To establish the biaxial strain in the (001) plane that gives HfSnO4 (Cmmm) a minimum direct gap of 2.335 eV, within 0.008 eV, a series of PBE calculations is run in FLEUR. Structural relaxation had been performed separately, with PBEsol, before the values reported here were computed. Calculations are available only at -1, -0.5, 0, +0.5 and +1 %.

Starting at 0 %, the calculation gives 2.415 eV.
This is above the target. As a single run does not show which direction to take, a second run is made at +0.5 %. It gives 2.373 eV.
A straight line through the last two runs reaches the target at about +0.95 %. The nearest available setting lies at +1 %, where the result is 2.332 eV.
The result meets the target of 2.335 eV within the tolerance, so the search stops after three runs.